At what strain along [100] under uniaxial stress does the Fermi velocity of VNiPt (Imm2) come to 3.951 ×10⁵ m/s, within 0.030 ×10⁵ m/s? Calculations with PBEsol in VASP 6.6.1 answer this. The available settings are limited to -2, -1, 0, +1 and +2 %.

The first run, at 0 %, gives 3.629 ×10⁵ m/s. The result falls short of the target, but one point alone gives no direction. A second run at +1 % yields 3.480 ×10⁵ m/s. From a straight line through the previous two runs, the estimate is about -2.2 %. The next run is at -2 %, as near to it as we can get, giving 3.931 ×10⁵ m/s. That is within the tolerance, so the search ends here.